Matching a required density within crystals of two elements

Of 14 crystals of two elements, which reaches a density of 8.89 g/cm³, within 0.60 g/cm³? Calculations with PBE in the unnamed plane-wave code answer this, one candidate at a time.

Known mean atomic mass of the candidates:

\begin{tabular}{lrr}
\hline
candidate & structure & mean atomic mass (u) \\
\hline
Ti3S2 & R32 & 42 \\
Pd3C & Cu3Au type & 83 \\
Be3Cd & I4/mmm & 35 \\
Ta3S5 & P6/mmm & 88 \\
SrBe & WC type & 48 \\
Ca2C & antifluorite & 31 \\
Na2B5 & P4/mmm & 14 \\
SiC2 & R-3m & 17 \\
SiC & P4\_12\_12 & 20 \\
Pt3Te & P6\_3/mmc & 178 \\
TiAl & P1 & 37 \\
Ta2W & P-3m1 & 182 \\
Ta2Ru & antifluorite & 154 \\
Mo3S & Cu3Au type & 80 \\
\hline
\end{tabular}

Earlier results for crystals of two elements show that a higher mean atomic mass mostly goes with a higher density. This guides the choice of candidates.

1. The first candidate is SiC2, with a density of 3.22 g/cm³.
2. The value falls short of the target, so the next candidate has a higher mean atomic mass. Mo3S, at 80 u, gives 8.82 g/cm³.

This meets the target within the tolerance, so the search ends here with this crystal.